# Searching crystals of three elements for a given effective hole mass

The search covers 14 crystals of three elements. For each candidate, VASP calculates the effective hole mass with LDA. The target is 0.26 mₑ, with a tolerance of 0.06 mₑ.

The table below gives the known minimum direct gap of each candidate. The values are taken from earlier calculations.

| candidate | minimum direct gap (eV) |
|---|---|
| LuAlO3 (R32) | 4.30 |
| Zn5Te4S (R3m) | 0.45 |
| MgGeN2 (Pna2_1) | 2.97 |
| KYTe2 (R-3m) | 2.00 |
| GaAlAs2 (P-4m2) | 1.05 |
| ZrSiC2 (Cm) | 0.59 |
| Sc2ZnO4 (spinel) | 2.97 |
| Hf3Si3N8 (R3) | 2.70 |
| Al3InAs4 (P-43m) | 1.36 |
| GeSnC6 (P-42m) | 0.88 |
| AlGaO3 (R3c) | 4.28 |
| MgZn2O3 (Cmc2_1) | 1.71 |
| Ti3SnO8 (C2/m) | 1.63 |
| InAlSb2 (P-4m2) | 0.55 |

The choice of candidates is guided by earlier results for crystals of three elements. In these, the effective hole mass is mostly larger when the minimum direct gap is larger.

1. InAlSb2 is calculated first. It gives 0.09 mₑ.
2. The target is higher than this result. The next choice is GaAlAs2, whose minimum direct gap is larger, at 1.05 eV. It gives 0.16 mₑ.
3. The linear estimate through the last two points is a minimum direct gap of about 1.76 eV. No remaining candidate matches it exactly. MgZn2O3 is nearest, at 1.71 eV, and gives 0.84 mₑ.
4. A linear estimate from the last two results points to a minimum direct gap of about 1.15 eV. The closest remaining candidate is Al3InAs4, with 1.36 eV. Its result is 0.22 mₑ.

This crystal meets the tolerance. The search among candidates is complete.